## Looking through crystals of space group P3m1 for the target density

We search 9 crystals of space group P3m1 for one with a density of 4.578 g/cm³, give or take 0.030 g/cm³, running PET-OMat-S in UPET for one candidate at a time. The mean atomic mass is already known for every candidate:

```
candidate	mean atomic mass (u)
ScTiN2	30
AlInAs2	73
Si5SnPbC5	44
La2AsN	92
SiPb3Se	146
Mg2Cd2HgSe5	87
NbSi3Ge2C2	43
MgCdHgS3	72
Cd2TeSe	108
```

Earlier results for crystals of space group P3m1 show that those with a higher mean atomic mass mostly have a higher density. This guides the choice of candidates.

Starting candidate La2AsN. Result: 5.169 g/cm³. The result lies above the target. Next is AlInAs2, whose mean atomic mass is lower (73 u), and it yields 4.577 g/cm³. This crystal fits 4.578 g/cm³, so the search closes after two runs.